Which of 12 crystals that contain aluminium has a formation energy of -1.814 eV/atom? A deviation of up to 0.070 eV/atom is accepted. The formation energy is computed with r2SCAN in VASP 6.6.1, for one crystal after another.

For each candidate, the mean nearest-neighbour distance is already known from earlier calculations. The table shows these values.

```
candidate    structure  mean nearest-neighbour distance (Å)
AlIrMo6           Pm-3                                 2.53
AlGa3TlAs5         R3m                                 2.47
Al2Ga2Sb3P        Cmm2                                 2.51
TiTaAl2C4         C2/m                                 2.15
AlGa2Cu3O6        C2/m                                 1.88
AlBiAsP           P3m1                                 2.55
LaLuAl2O6        I-42m                                 1.99
AlGaIn3As5         R3m                                 2.53
AlS               Pnnm                                 2.29
AlIn2AsN2           Cm                                 2.10
Ta3Al2W3           R32                                 2.61
AlGa2In3Sb6         P1                                 2.70
```

The choice of candidates is guided by earlier results for crystals that contain aluminium. In these, the formation energy is mostly higher when the mean nearest-neighbour distance is larger.

The search starts with Ta3Al2W3. The result is -0.138 eV/atom. The result lies above the target. The search moves to a smaller mean nearest-neighbour distance. The next candidate is TiTaAl2C4, with 2.15 Å. It yields -0.272 eV/atom. The value exceeds the target. A crystal with a smaller mean nearest-neighbour distance is chosen next: AlGa2Cu3O6, at 1.88 Å. It gives -1.798 eV/atom. This is the crystal the search was looking for. It was found after three runs.